At which biaxial strain in the (0001) plane does Cd3TeS2 (P3m1) attain a volume per atom of 25.966 Å³ within 0.040 Å³? I address this question with LDA in VASP 6.6.1. For this question I was limited to -3, -2, -1 and 0 %.

At -1 %, the first calculation yields 26.561 Å³. At this point my result was too high. It is known that stretching a crystal usually gives it more volume, so the next setting I chose was -3 %, and it yielded 25.961 Å³. This is close enough to 25.966 Å³ to meet the tolerance, and I stopped there.